Using UPET 0.3.1 with PET-OMat-S, candidates from 9 crystals that contain sodium are calculated one by one until the transverse speed of sound matches 2.33 km/s within 0.07 km/s. Before starting, look at the mean nearest-neighbour distance of the candidates, which earlier calculations provide:

| candidate | structure | mean nearest-neighbour distance (Å) |
|---|---|---|
| NaScZn4As4 | P2/m | 2.5753 |
| K3NaH4 | Pmmm | 2.6791 |
| Na7Ag2P3 | C2/m | 2.5964 |
| Na5Sr2Bi3 | I4/mmm | 3.3967 |
| Na4SrSe2I2 | P4/mmm | 2.9598 |
| NaLi5S3 | Imm2 | 2.4529 |
| NaNiO2 | C2/m | 2.0291 |
| Na2CoRuO4 | C2/m | 2.1197 |
| Na2AlGaS4 | I-4 | 2.4059 |

The choice is guided by earlier results for crystals that contain sodium, where a lower transverse speed of sound is mostly found together with a larger mean nearest-neighbour distance. First, NaNiO2 is calculated, giving 3.86 km/s. Since the result is too high, we pick a crystal with a larger mean nearest-neighbour distance, namely Na4SrSe2I2 (2.9598 Å), and get 1.39 km/s. A straight line through the last two results puts the target at a mean nearest-neighbour distance of about 2.6056 Å. Among the candidates left, Na7Ag2P3 comes nearest (2.5964 Å), and it gives 2.01 km/s. The last two results, joined by a straight line, point to a mean nearest-neighbour distance of about 2.4088 Å. Of those left, Na2AlGaS4 with 2.4059 Å is nearest. It yields 2.35 km/s. Here the search ends, since this is the crystal we wanted.